## InPS4 (I-4): adjusting the biaxial strain in the (100) plane to set the volume per atom

The question is at which biaxial strain in the (100) plane the volume per atom of InPS4 (I-4) reaches 25.20 Å³, within 0.05 Å³. I answered it with r2SCAN calculations in the unnamed plane-wave code. The set of possible settings is fixed: -1.5, -0.75, 0, +0.75 and +1.5 %.

I started at 0 %, which gives 24.95 Å³.
So far the value is too low. The next setting follows from the fact that stretching a crystal usually gives it more volume, which points to +0.75 %. Its result is 25.20 Å³.
That meets the target within the tolerance, and the search ends there.